**The minimum direct gap of crystals of three elements and the search for a target value**

This search looked for a crystal among 9 crystals of three elements with a minimum direct gap of 0.68 eV, within 0.10 eV. The minimum direct gap was computed one candidate at a time, with PBE in Quantum ESPRESSO. The atomic positions and cell shapes came from an earlier relaxation with PBEsol. Before the search began, the mean atomic mass of each candidate was known. It is given below.

```
candidate	structure	mean atomic mass (u)
Sc2InN3	P-3m1	41.13
YIn3N4	C2/m	61.17
Mg5Se2S3	R3m	37.56
AlBN2	Cm	16.45
Al2InN3	I4/mmm	35.13
Sn2CO6	C222	38.38
Sc2GaN3	I4/mmm	33.61
Al2CS	P3m1	24.51
HfSnO4	P-4m2	60.20
```

Earlier results for crystals of three elements showed that those with a higher mean atomic mass mostly had a smaller minimum direct gap, and this was used to guide the choice of candidates.

The search began with AlBN2. Its minimum direct gap came out as 4.50 eV.

The value was too high. The next candidate therefore had a higher mean atomic mass: YIn3N4, with 61.17 u, which gave 0.63 eV.

This crystal was therefore the one sought, found after two runs.